We looked for the biaxial strain in the (0001) plane at which the minimum direct gap of Zr3Ge3N8 (R3) comes to 2.451 eV, allowing a tolerance of 0.010 eV. Each run used PBEsol in VASP 6.6.1. Calculations are available only at the following settings: -2, -1, 0, +1 and +2 %.

Starting from 0 %, the first result is 2.327 eV. This falls short of the target, but a single run cannot tell which way to go. A second run at +2 % gives 2.195 eV. A straight line through the last two runs reaches the target at about -1.9 %. The nearest available setting is -2 %, which gives 2.450 eV. That is close enough to the target of 2.451 eV, and the search ends.